For MoP (WC type), we search for the share of P replaced by C that gives a lattice parameter c of 2.831 Å, with a tolerance of 0.020 Å. The calculations use OFR2 in VASP. The settings we are able to run are 0, 33.3, 66.7 and 100 %, and no others.

The first setting is 66.7 %, which gives 2.940 Å.

We are above the target and do not yet know which way to go, so we also run at 0 %. That gives 3.179 Å.

From the last two runs, a linear estimate puts the target at roughly 97 %. We run at 100 %, as close as we can get, and obtain 2.820 Å.

That falls within the tolerance, so the search is finished.